The goal is a density of 3.819 g/cm³, within 0.090 g/cm³, among 13 crystals that contain sulfur. Each candidate is calculated in turn, using PBE in VASP. For guidance, the known mean atomic mass of every candidate is listed here.

<table>
<tr><th>candidate</th><th>mean atomic mass (u)</th></tr>
<tr><td>Zn3PbTe2SeS (Cm)</td><td>96</td></tr>
<tr><td>WTeSO9 (P3m1)</td><td>41</td></tr>
<tr><td>TaCu3S4 (P-43m)</td><td>62</td></tr>
<tr><td>Cd7SeS6 (R3m)</td><td>76</td></tr>
<tr><td>Cu6SbAsS8 (Pm)</td><td>52</td></tr>
<tr><td>FeS (zinc blende)</td><td>44</td></tr>
<tr><td>GeS2 (Pa-3)</td><td>46</td></tr>
<tr><td>CdHg2S3 (P3m1)</td><td>102</td></tr>
<tr><td>TaPbS2 (P6_3/mmc)</td><td>113</td></tr>
<tr><td>MoTeS (F-43m)</td><td>85</td></tr>
<tr><td>Cd4Te3S (P-4m2)</td><td>108</td></tr>
<tr><td>Be4Se3S (P-43m)</td><td>38</td></tr>
<tr><td>Zn6PbS7 (R3m)</td><td>59</td></tr>
</table>

Earlier results for crystals that contain sulfur show that those with a higher mean atomic mass mostly have a higher density. This guides the choice of candidates.

Starting from WTeSO9, the calculated density is 5.534 g/cm³. Above target, so we choose a lower mean atomic mass. Be4Se3S (38 u) gives 3.807 g/cm³. The search is therefore over: this crystal meets 3.819 g/cm³.